Matching a required band gap within crystals of two elements

To find a band gap of 2.691 eV within 0.070 eV among 8 crystals of two elements, the candidates are calculated one by one with vdW-DF3-opt1 in Quantum ESPRESSO. The structures were taken from an earlier relaxation with HSE06.

For all candidates, the mean atomic mass is already available, as listed below.

| candidate | mean atomic mass (u) |
|---|---|
| SnO2 (rutile) | 50.2 |
| MgSe (zinc blende) | 51.6 |
| Ta2O5 (Cmmm) | 63.1 |
| Pb3O4 (Pbam) | 97.9 |
| CdSe (zinc blende) | 95.7 |
| TiO2 (Pbcn) | 26.6 |
| CN (Pnnm) | 13.0 |
| SiN (Pnnm) | 21.0 |

For crystals of two elements, earlier results indicate that the mean atomic mass and the band gap mostly move in opposite directions: a higher mean atomic mass tends to accompany a smaller value of band gap. The choice of candidates follows this. The first candidate is Ta2O5, with a band gap of 2.198 eV. Too low a value calls for a lower mean atomic mass, so SnO2 (50.2 u) follows. It gives 1.024 eV. The value for SnO2 departs from the expected trend and moves away from the target. This shows that the mean atomic mass is not the sole influence. The search continues. To raise the value, the next candidate is CN, with a lower mean atomic mass of 13.0 u. Its result is 3.970 eV. The last two results, joined by a straight line, point to a mean atomic mass of about 29.2 u. TiO2, with 26.6 u, is the closest remaining candidate and gives 2.694 eV. This crystal fulfils the condition, which concludes the search.